Screening of crystals that contain titanium for a target Debye temperature

This section describes a search among 11 crystals that contain titanium for a Debye temperature of 440 K (tolerance 20 K). Candidates were calculated sequentially with PET-MAD-S 1.6 in UPET.

The mean nearest-neighbour distance of each candidate, as known from earlier calculations, is listed in the table below.

| candidate | mean nearest-neighbour distance (Å) |
|---|---|
| Hf3TiAl2C2 (P-6m2) | 2.40 |
| Ti2MoCN2 (I4/mmm) | 2.12 |
| TiNb2Si6 (C222) | 2.55 |
| Ti2SiGe (C2/m) | 2.60 |
| TiTaRu2 (P4/mmm) | 2.70 |
| Ti2NbGe6 (C222) | 2.64 |
| Ti2NbCN2 (Imm2) | 2.13 |
| BaTiS4 (C2/c) | 2.33 |
| TiCu4Ru (F-43m) | 2.50 |
| Ti4CN2 (I-4m2) | 2.08 |
| Ti3Ta3Al2C4 (P-3m1) | 2.26 |

Among crystals that contain titanium, a larger mean nearest-neighbour distance has in earlier results mostly gone with a lower Debye temperature. The selection of candidates was guided accordingly.

The calculation for Ti4CN2, the first candidate, gives 791 K. As the result exceeds the target, we turned to TiCu4Ru, whose mean nearest-neighbour distance is larger (2.50 Å). The calculated value is 443 K. Its value matches the target of 440 K within the tolerance, so this is the crystal being looked for.